### Worked example: a target minimum direct gap among crystals of three elements

Problem: 10 crystals of three elements are candidates for a minimum direct gap of 0.730 eV, within 0.100 eV. We calculate them one by one with MVS in VASP. The structures had been relaxed beforehand with a different method, r2SCAN.

The mean atomic mass of each candidate is already known:

| candidate | structure | mean atomic mass (u) |
|---|---|---|
| GaAl3N4 | P-43m | 26 |
| GaCuO2 | R-3m | 41 |
| Mg2SeS | I-42d | 40 |
| In5AsP4 | Imm2 | 77 |
| CdGeN2 | I-42d | 53 |
| TiSi3C4 | Amm2 | 23 |
| HfSnO4 | Cmmm | 60 |
| Ga3SbP2 | P3m1 | 65 |
| Mg2SnO4 | Imma | 33 |
| CdGeP2 | I-42d | 62 |

For crystals of three elements, earlier results show that those with a higher mean atomic mass mostly have a smaller minimum direct gap, so the choice follows mean atomic mass.

The search begins with HfSnO4, giving 3.360 eV. Too high, so the next pick has a higher mean atomic mass: Ga3SbP2, 65 u, giving 0.777 eV. This is the crystal sought, found after two runs.